The target is a volume per atom of 12.029 Å³ for ZnCdW2O8 (P2), with a tolerance of 0.070 Å³. The pressure is varied, and each setting is calculated with PET-OMat-S in UPET 0.3.1. Only the values 0, 5, 10 and 20 GPa can be sampled in the calculations.

The search begins at 20 GPa, which gives 11.035 Å³.

The value is too low at this point. We moved to 5 GPa, since pressure lowers the volume per atom. The new value is 11.982 Å³.

The value is within the tolerance. No further runs are needed. The search took two runs.